# Tuning the strain along [001] under uniaxial stress to reach a chosen transverse strain for RbCaIBr2 (Pmma)

Task: find the strain along [001] under uniaxial stress that gave RbCaIBr2 (Pmma) a transverse strain of 0.57 %, to within 0.08 %. The calculations were done with PET-OMat-S+D3(BJ) in UPET. Calculations were limited to the settings -2.4, -1.2, +1.2 and +2.4 %.

A first run was made at -2.4 %. It gave 0.74 %. At this stage the value was too high. It is known that a crystal that is stretched in one direction usually shrinks across it. The search therefore continued with +1.2 %, and the result was -0.38 %.

Since the results at -2.4 % and +1.2 % bracketed the target, we tried -1.2 %, which lies between them, and obtained 0.35 %. No setting met the target. The results for -2.4 % and -1.2 %, two neighbouring settings, bracketed 0.57 %, but both lay outside the tolerance. The nearest was -2.4 % at 0.74 %, and linear interpolation between them put the target at roughly -1.9 %.